### Tuning the density of MnGeO4 (Cmmm) by biaxial strain in the (001) plane

The biaxial strain in the (001) plane is sought at which the density of MnGeO4 (Cmmm) comes to 5.33 g/cm³, within 0.02 g/cm³. The density is calculated with PET-OMat-S in UPET. Restriction: the setting is limited to -1, 0, +1 and +2 %.

The first run is at 0 % and gives 5.46 g/cm³. It is known that stretching a crystal usually lowers its density. With the value too high, the search moves to +2 %, which gives 5.30 g/cm³.

Bracket: 0 % to +2 %. Run inside it, at +1 %: 5.38 g/cm³. The available settings do not reach 5.33 g/cm³ within the tolerance. The bracketing neighbours are +1 % and +2 %, and the closer of the two is +2 %, with 5.30 g/cm³. Joining the two results by a straight line, the target corresponds to about +1.6 %.